LDA calculations in CP2K 2026.2 are run on 10 crystals with the cubic perovskite structure, one at a time, until one shows an elastic constant C12 of 126.11 GPa within 5.00 GPa.

The table lists the mean nearest-neighbour distance of each candidate, taken from earlier calculations.

| candidate | mean nearest-neighbour distance (Å) |
|---|---|
| AlGaO3 | 1.9457 |
| KBiO3 | 2.2748 |
| RbCdBr3 | 2.9246 |
| LaAlO3 | 2.0275 |
| AlInO3 | 1.9710 |
| YTiO3 | 2.0597 |
| YAlO3 | 1.9668 |
| CsBiO3 | 2.3466 |
| RbAsO3 | 2.0895 |
| TlBiO3 | 2.2941 |

In earlier results on crystals with the cubic perovskite structure, the elastic constant C12 was mostly lower for those with a larger mean nearest-neighbour distance. This trend guides the choice.

The first calculation, for KBiO3, gives an elastic constant C12 of 14.82 GPa. Since the value falls short of the target, we pick AlGaO3, with a smaller mean nearest-neighbour distance of 1.9457 Å. Its result is 133.61 GPa. By a linear estimate, the target corresponds to a mean nearest-neighbour distance of about 1.9665 Å. The next candidate is YAlO3, nearest at 1.9668 Å, which gives 127.80 GPa. This crystal is the match, and the search concludes.